We look for the strain along [001] under uniaxial stress that gives CoNiPt2Si4 (Pm) a mean nearest-neighbour distance of 2.3023 Å, within 0.0006 Å. Each run is a PBEsol calculation in VASP 6.6.1. Runs were possible at a fixed set of settings only. These were -3, -2, -1 and 0 %.

The search begins at 0 %, with a result of 2.3060 Å.
The search tries -1 % next and gets 2.3022 Å. The reason for this choice is simple. The value was too high, and stretching a crystal usually moves its atoms apart.
This is close enough to the target of 2.3023 Å. The search stops after two runs.
Exactly 2.3023 Å would lie near -0.97 %, if we interpolate between the runs.